I looked for the shear strain between [0001] and [1-100] that gives Ca2Y2As2C (P-6m2) a mean nearest-neighbour distance of 2.663 Å, allowing 0.001 Å either way. The calculations use PET-OMat-S in UPET 0.3.1. The available runs cover 0, +1.5, +3 and +4.5 % and nothing in between.

The first run, at 0 %, gives 2.685 Å.

My first run used a setting at one end of the available range, and the value came out too high. That left only the settings on one side. I ran +3 % next, and it gave 2.670 Å.

A linear estimate gives about +4.4 %. The nearest available setting is +4.5 %, and there the value is 2.663 Å.

That is close enough, so no further runs were needed.

The table below gives every run, in the order in which I ran them.

\begin{tabular}{lr}
\hline
strain (\%) & mean nearest-neighbour distance (Å) \\
\hline
0 & 2.685 \\
3 & 2.670 \\
4.5 & 2.663 \\
\hline
\end{tabular}